### VPtSe3S (P3m1): adjusting the biaxial strain in the (0001) plane to reach a given maximum atomic spin moment

We want to know the biaxial strain in the (0001) plane for which the maximum atomic spin moment of VPtSe3S (P3m1) comes to 1.330 μB within 0.007 μB. Calculations with PBE+D3(BJ), carried out in GPAW, will tell us. The set of possible settings is fixed: runs can be made at -1.6, -0.8, 0, +0.8 and +1.6 %, but not at any other value.

As a starting point we take 0 %, and the result is 1.273 μB. This is too low, and from a single run we cannot tell which way to go, so we make a second run at +0.8 %. It gives 1.302 μB. If we draw a straight line through the two most recent results, it meets the target near +1.57 %. We therefore run at +1.6 %, the closest setting we can use, and get 1.329 μB. That is close enough to the target of 1.330 μB, and the search stops after three runs.